## Reaching a target volume per atom in Si2GeO6 (C222) by adjusting the biaxial strain in the (100) plane

The question is at which biaxial strain in the (100) plane the volume per atom of Si2GeO6 (C222) reaches 14.766 Å³, within 0.030 Å³. Calculations with rigid-ion Morse in LAMMPS are used to answer it. The accessible settings are limited to -2, -1, 0, +1 and +2 %.

The search begins at 0 %, which yields 14.889 Å³. Because stretching a crystal usually gives it more volume, the search can respond to a value that is too high in a definite way. It continues with -1 %. That run gives 14.745 Å³.

The result lies within the tolerance. The setting -1 % gives 14.745 Å³, which meets the target of 14.766 Å³. In all, two runs were needed. An interpolation between the runs places the exact value of 14.766 Å³ near -0.85 %.